Which of these 14 crystals of three elements has a Debye temperature of 727.1 K, within 20.0 K? Each candidate is calculated in turn, with PBEsol in Quantum ESPRESSO 7.5.

Known beforehand: the mean atomic mass of every candidate.

| candidate | mean atomic mass (u) |
|---|---|
| Mg3CdO4 (P-43m) | 31.2 |
| YAlAg2 (Heusler) | 82.9 |
| ZrTaC2 (R-3m) | 74.0 |
| La3AlP (Pm-3m) | 94.9 |
| Al4PN3 (P3m1) | 22.6 |
| CaWO4 (I4_1/amd) | 48.0 |
| ZnCd3S4 (P-43m) | 66.4 |
| Ca4TeS3 (Pm-3m) | 48.0 |
| TaTlPt (half-Heusler) | 193.5 |
| CaLiP (P-62m) | 26.0 |
| Sc3InN4 (I4/mmm) | 38.2 |
| TiPbS3 (P4mm) | 70.2 |
| ScAuO2 (P6_3/mmc) | 68.5 |
| ScInN2 (C2/m) | 46.9 |

In crystals of three elements, the Debye temperature is mostly lower where the mean atomic mass is higher. Earlier results show this, and we use it to choose.

For Ca4TeS3, the first candidate, the calculation gives 377.3 K. Too low. Next comes a crystal with a lower mean atomic mass, Al4PN3 (22.6 u). Result: 715.0 K. The result is within the tolerance. The search ends with this crystal.